Finding the pressure at which AuPd2 (Cmcm) reaches a target lattice parameter a

The lattice parameter a of AuPd2 (Cmcm) should come to 3.9190 Å, within 0.0020 Å. Calculations in VASP 6.6.1 with PBEsol show at which pressure this happens. Runs are possible only at 0, 2, 4 and 8 GPa.

At 8 GPa, the first result is 3.8848 Å. Because pressure usually shortens the lattice parameters, a value that is too low calls for a step toward 4 GPa. That run yields 3.9073 Å. The linear estimate from the last two runs is about 1.9 GPa. We run at 2 GPa, the closest available setting, and get 3.9197 Å. This lies within the tolerance, so the search ends after three runs.